A crystal with a given formation energy among crystals of three elements

We search 12 crystals of three elements for a formation energy of -3.1949 eV/atom, allowing 0.1000 eV/atom. One candidate at a time is calculated with PBEsol in VASP.

From earlier calculations, the candidates have the following mean nearest-neighbour distances:

```
candidate  structure  mean nearest-neighbour distance (Å)
SrCa2As2       P-3m1                                2.970
PdPt2Si       P2_1/m                                2.458
CaZrF6         Fm-3m                                2.041
Hf3Si3P8          C2                                2.337
In2AsF        P4/nmm                                2.604
Ti2CuMo9        C2/m                                2.653
LaNi2Si         R-3m                                2.492
EuAg3Au2        Cmmm                                2.841
Al6As5P         P3m1                                2.435
WSiGe             Cm                                2.620
ScAl3O6          R32                                1.910
NbV3O8          Immm                                1.934
```

Guide for the search: in earlier results for crystals of three elements, a larger mean nearest-neighbour distance mostly came with a higher formation energy. For the first candidate, PdPt2Si, the result is -0.4007 eV/atom. Too high, so we move to a smaller mean nearest-neighbour distance. For ScAl3O6, with 1.910 Å, the result is -3.1942 eV/atom. Its value matches the target of -3.1949 eV/atom within the tolerance, so this is the crystal we were looking for.